The aim is to find the biaxial strain in the (0001) plane at which the mean nearest-neighbour distance of CaHgSO (P6_3mc) comes to 2.288 Å, within 0.001 Å. Calculations with LDA in CP2K are used for this. Runs can be carried out at the following settings only: -1.6, -0.8, 0, +0.8 and +1.6 %.

The initial run at 0 % gives a value of 2.279 Å. As stretching a crystal usually moves its atoms apart, and the present result is too low, the setting +0.8 % lies on the appropriate side. Its run gives 2.284 Å. A linear estimate through the two latest runs gives about +1.44 %. The run at the nearest setting, +1.6 %, yields 2.288 Å. The target is 2.288 Å, and this result falls within the tolerance. The search ends after three runs.